Problem: at which biaxial strain in the (001) plane does the minimum optical phonon frequency of SnO2 (rutile) reach 35 cm⁻¹, to within 3 cm⁻¹? We answer this with PBEsol calculations in VASP. Keep in mind that calculations are available only at -4.5, -3, -1.5 and 0 %, so the answer has to be one of these settings.

At 0 %, the first calculation yields 103 cm⁻¹. Result of the first run, at an extreme setting: too high. Settings on one side are therefore excluded, and -1.5 % is run next. It gives 86 cm⁻¹.

Not far enough yet. A run further along, at -4.5 %, yields 36 cm⁻¹. This meets the target of 35 cm⁻¹ within the tolerance, so no further runs are needed.